For NbP (I4_1md), the aim is a transverse strain of 0.494 %, within 0.050 %. The strain along [001] under uniaxial stress is varied, and each setting is calculated with PBEsol in VASP. No settings other than -2, -1, +1 and +2 % can be run.

Starting at +1 %, the calculation returns −0.274 %.
Because a crystal that is stretched in one direction usually shrinks across it, the search can respond to a value that is too low in a definite way. It continues with −2 %. That run gives 0.511 %.
This result is within the tolerance. No further run is needed.